The biaxial strain in the (10-10) plane at which In4Se3S3 (R32) attains a mean nearest-neighbour distance of 2.6456 Å, within 0.0020 Å, is sought through calculations with PBE in VASP. Values exist only at -3.6, -2.4, -1.2 and 0 %, with no intermediate settings.

The first run, at 0 %, gives 2.6646 Å. It is known that stretching a crystal usually moves its atoms apart. As the value obtained so far is too high, -2.4 % is chosen next and yields 2.6298 Å. By a straight line through the two latest runs, the target lies at about -1.3 %, so -1.2 % is next, giving 2.6465 Å. The result matches the target of 2.6456 Å within the tolerance, so the search ends after three runs.

A complete list of the runs, in the order made, follows.

| strain (%) | mean nearest-neighbour distance (Å) |
|---|---|
| 0 | 2.6646 |
| -2.4 | 2.6298 |
| -1.2 | 2.6465 |